For AlGa3In4N8 (Pm), we look for the share of In replaced by Y that gives a Debye temperature of 407.3 K (within 5.0 K). Calculations with PET-MAD-S 1.6+D3(BJ) in UPET will tell us. The available settings are 25, 50, 75 and 100 %. No values in between can be computed here.

First try: 50 %. This gives 432.9 K. Too high. We need a second point to see which way the value moves. At 25 % it is 461.4 K. A linear estimate from the last two runs puts the target near 72 %. We take the closest setting we have, 75 %. The result is 407.7 K. The result lies within the tolerance. The search is over after three runs.